# Searching films that contain silicon for a target minimum direct gap

Which of 12 films that contain silicon reaches a minimum direct gap of 1.1 eV, within 0.2 eV? We answer this with r2SCAN in VASP 6.6.1, calculating one candidate at a time. Earlier calculations supply these values of the mean nearest-neighbour distance for the candidates:

| candidate | crystal structure | film | mean nearest-neighbour distance (Å) |
|---|---|---|---|
| SiGeO4(001) | C2 | 6.3 Å | 1.6208 |
| HfSi2C3(110) | Cmc2_1 | 5.0 Å | 1.8748 |
| Mg2Si(111) | antifluorite | 3.7 Å | 2.6921 |
| MgSiO3(0001) | R-3 | 13.7 Å | 1.8059 |
| Si2N2O(010) | Cmc2_1 | 11.1 Å | 1.6463 |
| SnSiO4(100) | P-42_1m | 6.8 Å | 1.7401 |
| Li2SiO3(110) | Cmc2_1 | 4.6 Å | 1.6688 |
| LiInSi2O6(001) | C2/c | 10.1 Å | 1.6817 |
| HfSiO4(110) | I4_1/amd | 7.0 Å | 1.7147 |
| ZnSiO3(11-20) | R3m | 6.3 Å | 1.7299 |
| CdAg2SiTe4(100) | I-42m | 9.4 Å | 2.6052 |
| MgSiAs2(110) | I-42d | 8.4 Å | 2.3800 |

This trend holds for films that contain silicon in earlier results: as the mean nearest-neighbour distance gets larger, the minimum direct gap mostly gets smaller. It guides which candidate comes next. We start with Li2SiO3(110), whose minimum direct gap comes out as 4.9 eV. The result exceeds the target. We pick CdAg2SiTe4(100), with a larger mean nearest-neighbour distance of 2.6052 Å, and obtain 0.8 eV. Since the value is too low, we move to a smaller mean nearest-neighbour distance and calculate MgSiAs2(110) (2.3800 Å), which yields 1.1 eV. This is the crystal the search looks for, so the search stops.